## Searching films with (010) faces for a chosen work function

We look for a crystal among 9 films with (010) faces with a work function of 4.21 eV. A deviation of up to 0.03 eV is accepted. Each candidate is calculated separately with the unnamed code at the r2SCAN+rVV10 level. The table below shows the mean nearest-neighbour distance for each candidate. These values come from earlier calculations.

```
candidate         crystal structure                     film  mean nearest-neighbour distance (Å)
FeAsSe(010)                  P2_1/c                    8.7 Å                                2.280
AuPdSn8(010)                   C222                   11.5 Å                                2.771
CoNi2IrSi4(010)                   –  12 Å, Co at the surface                                2.276
Al6CuAg(010)                      –  12 Å, Cu at the surface                                2.608
Ni2PdIrSi4(010)                   –  12 Å, Pd at the surface                                2.324
CoP2(010)                    P2_1/c                    8.3 Å                                2.158
NiPtSi2(010)                 Pmc2_1                    5.8 Å                                2.298
Al6NiAg(010)                      –  12 Å, Ni at the surface                                2.581
Al6CoNi3Ru2(010)               Cmmm                    6.2 Å                                2.452
```

Earlier results for films with (010) faces show a trend. Those with a larger mean nearest-neighbour distance mostly have a smaller work function. We use this to guide the choice.

The first candidate is Al6CoNi3Ru2(010). Its work function comes out as 4.97 eV.

The result is above the target. The next candidate should have a larger mean nearest-neighbour distance. We take AuPdSn8(010), whose mean nearest-neighbour distance is 2.771 Å, and get 4.19 eV.

This crystal meets the target of 4.21 eV within the tolerance. We stop here, after two runs.